### Worked example: which of the crystals of space group P-43m has the wanted maximum zone-centre phonon frequency without LO shift

Problem: which of 11 crystals of space group P-43m has a maximum zone-centre phonon frequency without LO shift of 397.05 cm⁻¹, within 10.00 cm⁻¹? We calculate the maximum zone-centre phonon frequency without LO shift one candidate at a time, with r2SCAN in GPAW. The table below gives the known mean atomic mass of every candidate.

```
candidate  mean atomic mass (u)
Hg4TeSe3                  145.9
Si5Ge3                     44.8
TaCu3Se4                   85.9
Zn4TeSe3                   78.3
TaCu3Te4                  110.2
Al4As3P                    45.5
Si7Sn                      39.4
SnC7                       25.3
Ga3AlAs4                   67.0
Si3Ge5                     55.9
MgHg3Te4                  142.1
```

For crystals of space group P-43m, earlier results link the mean atomic mass to the maximum zone-centre phonon frequency without LO shift. A higher mean atomic mass mostly comes with a lower maximum zone-centre phonon frequency without LO shift. The search follows this trend.

1. First we take SnC7. Its maximum zone-centre phonon frequency without LO shift is 1196.82 cm⁻¹.
2. This is too high. So we choose a crystal with a higher mean atomic mass: MgHg3Te4, with 142.1 u. It gives 243.50 cm⁻¹.
3. A straight line through the last two results puts the target at a mean atomic mass of about 123.3 u. Of the remaining crystals, TaCu3Te4 comes nearest, with 110.2 u. It gives 224.10 cm⁻¹.
4. This is unexpected. The result for TaCu3Te4 is further from the target, although its mean atomic mass pointed the other way. Other factors besides the mean atomic mass must matter. We carry on. We are below the target. We therefore move to a lower mean atomic mass. The candidate Zn4TeSe3 has 78.3 u and gives 200.51 cm⁻¹.
5. With Zn4TeSe3, the search took a step backwards. The mean atomic mass is evidently not the only influence. We keep searching. We are below the target. We therefore move to a lower mean atomic mass. The candidate Al4As3P has 45.5 u and gives 400.77 cm⁻¹.

That is close enough to 397.05 cm⁻¹. This crystal is our answer.